Using the unnamed code with r2SCAN+D3(BJ)-ATM+SOC, we looked for the biaxial strain in the (10-10) plane at which Al2GaSb3 (P3m1) attains a band gap of 0.53 eV, accepting results within 0.01 eV. Runs are available at 0, +0.8, +1.6 and +2.4 % and at no other settings.

Beginning at 0 %, we find 0.73 eV. Because the first run was already at a limit of the range and came out too high, the remaining choices all fall on one side. +1.6 % was next in line and produced 0.61 eV. Following a straight line through the two most recent runs, we expect the target around +2.67 %. At +2.4 %, the nearest available setting, we obtain 0.54 eV. This is close enough to 0.53 eV to satisfy the tolerance, and the search stops at this point.